To find the biaxial strain in the (001) plane at which Al2AsP (P-4m2) had a density of 3.03 g/cm³, within 0.01 g/cm³, a series of PBE+D3(BJ) calculations was run in GPAW. Runs could be performed only at -1, 0, +1 and +2 %.

At +1 %, the first run gave 3.06 g/cm³. At this stage the result was too high. It is known that stretching a crystal usually lowers its density, so the search moved to +2 %. There the value was 3.03 g/cm³. This met the target within the tolerance, which concluded the search.